The question addressed here is what biaxial strain in the (001) plane gives Sr2TiSnO6 (I4/m) a band gap of 3.00 eV, allowing a deviation of 0.02 eV. It is answered by calculations with PBE in VASP 6.6.1. Results can be obtained at -2.4, -1.2, 0, +1.2 and +2.4 %, but not at intermediate or further settings.

A first calculation at 0 % gives a value of 2.82 eV. This is below the target. Since a single run does not show which direction to take, a second run is made at +1.2 %, giving 2.72 eV.

From a linear estimate based on the last two runs, about -2.2 % is expected to give the target. The calculation is therefore run at -2.4 % and returns 3.01 eV. This value meets the target within the tolerance, and the search is therefore complete.